## Screening crystals of three elements for a target minimum direct gap

In this exercise, we search 12 crystals of three elements for one with a minimum direct gap of 1.65 eV, to within 0.10 eV. Each candidate is calculated separately with HISS in the unnamed code. Before these calculations, all structures were relaxed with r2SCAN. For every candidate, the mean atomic mass is known in advance. Here are the values:

| candidate | mean atomic mass (u) |
|---|---|
| TiRu2Si (Heusler) | 70 |
| MgGeP2 (I-42d) | 40 |
| Hf2GeN4 (P-3m1) | 69 |
| Al3InN4 (Amm2) | 31 |
| GaInO3 (R32) | 47 |
| CdCN2 (R-3m) | 38 |
| BiVO4 (I4_1/a) | 54 |
| Ga7As6P (R3m) | 69 |
| MgNb2S4 (Pnnm) | 48 |
| Ga6Sb5P (Pmm2) | 88 |
| CdGeP2 (I-42d) | 62 |
| AlIn2As3 (P3m1) | 80 |

Among crystals of three elements, earlier results show the minimum direct gap mostly falling as the mean atomic mass rises: a higher mean atomic mass usually means a smaller minimum direct gap. This guides the search.

We start with Ga6Sb5P. Its minimum direct gap is 0.99 eV.

That is too low, so the next candidate should have a lower mean atomic mass: AlIn2As3, with 80 u. It gives 1.32 eV.

A linear estimate gives a mean atomic mass of about 72 u for the target. The nearest remaining candidate is TiRu2Si (70 u), which gives 1.65 eV.

We are within the tolerance now, so the search stops here with this crystal after three runs.